Our aim is to tune the pressure until the minimum optical phonon frequency of Ga2TeSe (P-6m2) equals 31.67 cm⁻¹ within 0.50 cm⁻¹, with every step computed using PBE+D3(BJ) in VASP. In answering it, we can draw only on calculations at 0, 1, 2, 3 and 4 GPa, the settings at which runs are possible.

A first calculation at 0 GPa returns 18.83 cm⁻¹.

The first run already used a setting at one end of the available range, and its value came out too low. Only settings on one side of it are therefore left to try, so the search moves on to 2 GPa, which gives 28.30 cm⁻¹.

From the last two points, a straight line hits the target at about 2.7 GPa. Running at 3 GPa, as close as the settings allow, yields 31.63 cm⁻¹.

Since this is within the tolerance, no further runs are needed, and the search ends after three runs.